This search looks for the share of Sc replaced by Zr at which the density of Sc2BC2 (I4/mmm) comes to 3.46 g/cm³, to within 0.10 g/cm³. r2SCAN calculations, run in VASP 6.6.1. Only 0, 25, 50, 75 and 100 % are open for calculation.

First run at 50 % gives 4.77 g/cm³. Above target. One run does not show which way to go, so 75 % is tried next: 5.38 g/cm³. The result moved away from the target, so 0 %, on the other side, is next: 3.48 g/cm³. This result is close enough to 3.46 g/cm³, and the search ends.